Among 11 crystals that contain zinc, we look for a mean nearest-neighbour distance of 2.70 Å within 0.04 Å. Candidates are run one after another, with PET-OMAD-S in UPET.

The table lists the known mean atomic mass of every candidate.

```
candidate      structure  mean atomic mass (u)
Zn2Sn2Sb3P            C2                    96
ZnGeN2              Ima2                    42
ZnBeHgTe3           P3m1                   110
Hf4ZnGa6Ag          C2/m                   109
ZnSnAs2             Ama2                    83
LuZnSn      half-Heusler                   120
Zn4TeSeS2             Pm                    67
Zn6GeSn             Pmm2                    73
TiZnTe4             P2/m                   104
V2ZnO6              C2/m                    29
La6MgZn           P4/mmm                   115
```

In crystals that contain zinc, a larger mean nearest-neighbour distance mostly goes with a higher mean atomic mass, according to earlier results. This guides the search.

We start with La6MgZn, which gives 3.43 Å.

The value is above the target. We move to a lower mean atomic mass and try Zn4TeSeS2 (67 u), which gives 2.37 Å.

The linear estimate is a mean atomic mass of about 82 u. The closest remaining candidate is ZnSnAs2, at 83 u, which gives 2.48 Å.

Since the result is too low, the next candidate has a higher mean atomic mass: Zn2Sn2Sb3P, at 96 u, giving 2.50 Å.

That falls short. A higher mean atomic mass should help, so we take Hf4ZnGa6Ag with 109 u. It yields 2.71 Å.

Hf4ZnGa6Ag gives 2.71 Å, close enough to 2.70 Å. Total: five runs.